# The longitudinal speed of sound of crystals with the fcc structure and the search for a prescribed value

Among 15 crystals with the fcc structure, a crystal is sought whose longitudinal speed of sound is 6.8 km/s, to within 0.1 km/s. For this purpose the longitudinal speed of sound is calculated candidate by candidate with PBE using GPAW.

Values of the mean nearest-neighbour distance are available from earlier calculations for all candidates and are summarised in the following table.

<table>
<tr><th>candidate</th><th>mean nearest-neighbour distance (Å)</th></tr>
<tr><td>Ir</td><td>2.7335</td></tr>
<tr><td>Fe</td><td>2.4724</td></tr>
<tr><td>Cu</td><td>2.5754</td></tr>
<tr><td>Pd</td><td>2.7881</td></tr>
<tr><td>Hf</td><td>3.1748</td></tr>
<tr><td>Au</td><td>2.9517</td></tr>
<tr><td>Ru</td><td>2.6921</td></tr>
<tr><td>Sc</td><td>3.2649</td></tr>
<tr><td>Co</td><td>2.4923</td></tr>
<tr><td>Ag</td><td>2.9321</td></tr>
<tr><td>Pt</td><td>2.8066</td></tr>
<tr><td>Y</td><td>3.5775</td></tr>
<tr><td>Mg</td><td>3.1909</td></tr>
<tr><td>Ti</td><td>2.9053</td></tr>
<tr><td>Rh</td><td>2.7153</td></tr>
</table>

The choice is guided by a trend seen in earlier results for crystals with the fcc structure: among them, a larger mean nearest-neighbour distance mostly goes with a lower longitudinal speed of sound.

For the first candidate, Au, the calculation gives 3.0 km/s. Since the value falls short of the target, a candidate with a smaller mean nearest-neighbour distance is chosen, namely Fe (2.4724 Å). The calculation yields 6.8 km/s. The target of 6.8 km/s is met within the tolerance, and the search among the crystals ends here.